### SnPbSeS (R3m): setting the lattice parameter a by varying the pressure

For SnPbSeS (R3m), the pressure is sought at which the lattice parameter a comes to 4.1223 Å (within 0.0030 Å). Calculations with PBEsol in VASP were used for this. Only a fixed set of settings can be used for the runs, namely 0, 1, 2 and 3 GPa.

A first calculation was made at 0 GPa, giving 4.1882 Å.

The value so far is too high. Since pressure usually shortens the lattice parameters, the next run uses 1 GPa, which gives 4.1652 Å.

The linear estimate based on the last two points is about 2.9 GPa. Since 3 GPa is the nearest setting that can be used, it was run next and yields 4.1226 Å.

The target of 4.1223 Å is thus met within tolerance, and the search stops here.